# Searching among crystals that contain selenium for a crystal with a target density

Which of 12 crystals that contain selenium has a density of 4.596 g/cm³, within 0.100 g/cm³? The density is calculated for one candidate at a time with PET-MAD-S 1.6+D3(BJ) in UPET.

The table gives the known mean atomic mass of all candidates.

| candidate | mean atomic mass (u) |
|---|---|
| Cd2SeS (Pmn2_1) | 83.96 |
| ZrHfSeS3 (Pm) | 74.14 |
| Ge2SeS3 (P3m1) | 53.40 |
| Cd5Te4Se (I-4) | 115.14 |
| ZrHfSe4 (P-4m2) | 97.60 |
| Be8Se5S3 (I-4m2) | 35.20 |
| BiSbTe2Se (Cm) | 132.98 |
| ZnGePbSe4 (I-4) | 94.44 |
| Mg3CdSeS3 (P3m1) | 45.06 |
| Zn3SeS2 (Imm2) | 56.54 |
| Bi4Te3Se3 (R-3m) | 145.56 |
| Zn3SeS2 (C222) | 56.54 |

For crystals that contain selenium, earlier results suggest that the mean atomic mass and the density mostly rise together. Candidates with a higher mean atomic mass are therefore expected to have a higher density.

1. ZrHfSe4 is calculated first, and its density is 6.790 g/cm³.
2. The value is too high, so the search turns to a lower mean atomic mass: Be8Se5S3, at 35.20 u, gives 3.686 g/cm³.
3. The straight line through the two latest results reaches the target at a mean atomic mass near 53.49 u, so Ge2SeS3, at 53.40 u the nearest remaining choice, is calculated next. It gives 4.340 g/cm³.
4. Because the last result falls short of the target, Zn3SeS2 (Imm2) is taken next for its higher mean atomic mass of 56.54 u. Its result is 4.636 g/cm³.

This crystal is the one that was looked for, so the search ends here.